For Al2Ga3Sb5 (R3m), we look for the strain along [11-20] under uniaxial stress that brings the mean nearest-neighbour distance to 2.6852 Å, allowing a deviation of 0.0002 Å, and we do so by running MACE-MPA-0 calculations in MACE. Here the choice is limited: a run can be performed at -1.5, 0, +1.5 and +3 %, and at no other setting.

The first run, at 0 %, gives 2.6845 Å. To correct a value that is too low, we use the fact that stretching a crystal usually moves its atoms apart. It points to +1.5 % as the next setting, for which we find 2.6853 Å. This meets the target of 2.6852 Å within the tolerance, which brings the search to an end.